**Which of the crystals of two elements has the wanted band gap**

The search covers 8 crystals of two elements. The goal is a band gap of 2.39 eV, within 0.08 eV. Each candidate is calculated in turn with r2SCAN+D4 in the unnamed code.

For each candidate, the formation energy is already known from earlier calculations. The values follow.

\begin{tabular}{lr}
\hline
candidate & formation energy (eV/atom) \\
\hline
Na2Te (antifluorite) & -1.11 \\
CoAl (CsCl type) & -0.56 \\
CdS (rock salt) & -0.75 \\
Nb2O5 (C2/c) & -2.94 \\
NaSe (P6\_3/mmc) & -0.99 \\
Al4C3 (R-3m) & -0.23 \\
PbSe (Cmcm) & -0.64 \\
Li2O2 (P6\_3/mmc) & -1.56 \\
\hline
\end{tabular}

In crystals of two elements, formation energy and band gap mostly move in opposite directions, according to earlier results. So a higher formation energy points to a smaller band gap. This guides the choice.

1. The search starts with CdS, whose band gap is 0.75 eV.
2. The result lies below the target. Next is Li2O2, with a lower formation energy of −1.56 eV/atom. It gives 2.45 eV.

Its value meets the target of 2.39 eV. This is the crystal that was looked for.